Which of 13 films that contain arsenic has an electron affinity of 3.783 eV, to within 0.050 eV? To answer this, the electron affinity is calculated with r2SCAN in VASP for one candidate at a time. These calculations start from structures that had already been relaxed with PBE. The candidates, together with their band gaps from earlier calculations, are listed below.

```
candidate           crystal structure                     film  band gap (eV)
Ga5As2P3(100)                   I-4m2                    4.0 Å           2.04
GaIn4As3P2(100)                  Imm2                    4.2 Å           1.58
CaGa2As2(11-20)                  R-3m                    4.0 Å           1.28
GaInAsN(11-20)                   P3m1                    7.4 Å           0.37
In2SbAs(11-20)                   P3m1                    9.0 Å           1.16
GaAs(110)                           –  10 Å, As at the surface           1.13
CuAsS(010)                       Pnma                    5.7 Å           1.10
Al2InSb2As(11-20)                P3m1                    6.6 Å           0.44
B2AsN(010)                       C2/m                    5.3 Å           0.40
In5As3P2(11-20)                   R3m                    6.5 Å           0.85
In5As2P3(11-20)                   R3m                    4.3 Å           2.01
Al3GaAs3P(11-20)                  R3m                   10.0 Å           1.17
Al10Ga5Sb6As9(100)                  –  10 Å, Sb at the surface           0.61
```

Earlier results for films that contain arsenic show that those with a larger band gap mostly have a smaller electron affinity, and this guides the choice of candidates.

The search begins with Al10Ga5Sb6As9(100), whose electron affinity is calculated to be 4.277 eV. To lower the result, the search moves to a larger band gap, selecting CuAsS(010) (1.10 eV). The value obtained is 4.005 eV. The last two results, joined by a straight line, point to a band gap of about 1.50 eV. This is best matched among the remaining candidates by GaIn4As3P2(100) (1.58 eV), for which the value is 3.817 eV. The result matches the target of 3.783 eV, so this crystal is the one sought.